This section describes how I searched for the biaxial strain in its plane at which the minimum direct gap of HfS3 (single layer) equals 1.106 eV within 0.005 eV, with calculations at the PBEsol level in VASP. Only 0, +0.8, +1.6 and +2.4 % can be used as settings.

A first run at +0.8 % results in 1.074 eV. The first result lies below the target. To find out which way to go, I made a second run at 0 % and obtained 1.032 eV. A linear estimate from the last two points gives about +1.41 %, so I chose the nearest available setting, +1.6 %. This yields 1.106 eV. This is within the tolerance of the target, so I stopped the search here.